We ask at which pressure the density of states near the Fermi level of TiNbAlRu (F-43m) reaches 1.227 states/eV per atom, within 0.007 states/eV per atom. We answer this with PBE calculations in Quantum ESPRESSO 7.5. Calculations are available only at 0, 2.5, 5, 7.5 and 10 GPa.

We start at 0 GPa. This gives 1.364 states/eV per atom.

The opening run, at an extreme setting, returns too high a value. This leaves settings on one side only. With 5 GPa, the result is 1.292 states/eV per atom.

The last two runs define a straight line. This line meets the target at about 9.5 GPa. We use 10 GPa, the nearest available setting, and obtain 1.225 states/eV per atom.

The search is complete after three runs, as this result lies within the tolerance.

The following table records each run in the sequence in which it was carried out.

\begin{tabular}{lr}
\hline
pressure (GPa) & DOS within 0.2 eV of the Fermi level (states/eV per atom) \\
\hline
0 & 1.364 \\
5 & 1.292 \\
10 & 1.225 \\
\hline
\end{tabular}